The search covers 16 crystals with the rock-salt structure, with a target bulk modulus of 252.8 GPa and a tolerance of 10.0 GPa. Calculations are made with PET-OMAD-S in UPET 0.3.1, one candidate at a time. The table below lists the mean nearest-neighbour distance of every candidate, as obtained in earlier calculations.

| candidate | mean nearest-neighbour distance (Å) |
|---|---|
| AgI | 2.993 |
| GeS | 2.670 |
| TlCl | 3.165 |
| TaC | 2.220 |
| SnTe | 3.140 |
| BaTe | 3.472 |
| NaCl | 2.805 |
| CdSe | 2.815 |
| SnS | 2.870 |
| CsCl | 3.445 |
| TaP | 2.508 |
| KH | 2.803 |
| SiC | 2.018 |
| CsH | 3.127 |
| HfAs | 2.679 |
| RbF | 2.806 |

In choosing among the candidates, use is made of the observation that, for crystals with the rock-salt structure, a larger mean nearest-neighbour distance mostly goes with a lower bulk modulus.

CdSe is calculated first, giving 66.1 GPa.

Too low. A smaller mean nearest-neighbour distance is chosen next, that of SiC (2.018 Å), which yields 258.8 GPa.

The search among the crystals ends here, since this one fulfils the condition.